One candidate at a time, PET-OMat-S calculations in UPET 0.3.1 give the Young's modulus of 15 crystals that contain zirconium, until one reaches 324.94 GPa within 10.00 GPa.

Known from earlier work, the formation energy of each candidate is shown below.

```
candidate    structure  formation energy (eV/atom)
Zr3CN2          I4/mmm                      −1.554
CaZrNi10        P6/mmm                      −0.194
Zr6HfRuN8         P2/m                      −1.521
Zr3CN              R3c                      −1.096
ScZrInC          P-6m2                      −0.667
ZrZn         CsCl type                      −0.289
ZrTaNb2N4         P4mm                      −1.166
Zr3VRuMoSi3         Pm                      −0.755
Zr5C2N3          P-6m2                      −0.922
CaZrC4            C2/m                      −0.068
ZrTa              Cmmm                       0.160
ZrTi3Si4        Cmc2_1                      −0.787
ZrNb2Ga9          C2/m                      −0.341
Zr3Hf2N5          Immm                      −1.818
SrZrBi2           R-3m                      −0.539
```

Previous work on crystals that contain zirconium shows that their formation energies and Young's moduli mostly move in opposite directions, which guides the selection.

Starting with ZrNb2Ga9, we obtain a Young's modulus of 185.08 GPa.

The last value is too low. A lower formation energy points to Zr3CN, at −1.096 eV/atom, which gives 244.61 GPa.

The result is below the target. We turn to Zr3CN2, whose formation energy is lower at −1.554 eV/atom, and obtain 369.76 GPa.

The last two results, joined by a straight line, reach the target at a formation energy of about −1.390 eV/atom. Next comes Zr6HfRuN8, the closest left at −1.521 eV/atom, which gives 326.25 GPa.

This crystal is therefore the one sought, and the search ends after four runs.